Screening crystals of space group P-3m1 that contain nitrogen by Fermi velocity

Goal: among 10 crystals of space group P-3m1 that contain nitrogen, one with a Fermi velocity of 3.624 ×10⁵ m/s, within 0.100 ×10⁵ m/s. The Fermi velocity is calculated per candidate with PBE in GPAW 26.7.0. These calculations start from structures relaxed with PBEsol.

The mean atomic mass of every candidate is already known and is listed below.

```
candidate	mean atomic mass (u)
TaMoN2	76.23
ZrMoN2	53.80
VMoN2	43.73
NbMoN2	54.22
ZrWN2	75.77
WMoN2	76.95
Ti2NCl	36.30
HfTaN2	96.86
TaNbN2	75.47
ZrTaN2	75.05
```

The search is guided by earlier results for crystals of space group P-3m1 that contain nitrogen: where the mean atomic mass is higher, the Fermi velocity is mostly higher too.

We start with HfTaN2 and obtain a Fermi velocity of 4.899 ×10⁵ m/s. This is too high, so the next candidate has a lower mean atomic mass: WMoN2, with 76.95 u. It gives 7.306 ×10⁵ m/s. The result for WMoN2 moved away from the target, against the rule of thumb. The mean atomic mass is therefore not all that counts, and the search goes on. We need a lower value and therefore a lower mean atomic mass. The next candidate, Ti2NCl (36.30 u), yields 1.950 ×10⁵ m/s. Drawing a straight line through the last two results gives a mean atomic mass of about 49.01 u for the target. Next, then, is ZrMoN2 (53.80 u), with 3.593 ×10⁵ m/s. This is the crystal the search was looking for.